At which thickness of a film with (100) faces does the mean nearest-neighbour distance of TaNbAsP (Imm2) reach 2.4740 Å, within 0.0008 Å? We answer this with PET-MAD-S 1.6 calculations in UPET. Only the settings 5, 6.7, 8.4 and 10.1 Å are available, so the search is limited to these values.

Run one is at 10.1 Å. It gives 2.4967 Å.
The value from the first run, made at the extreme setting, is too high. With only one direction left, we take 6.7 Å next. The result is 2.4764 Å.
The step helped but was too small. A run further along, at 5 Å, gives 2.4744 Å.
The value lies within the tolerance of the target, so no further runs are needed.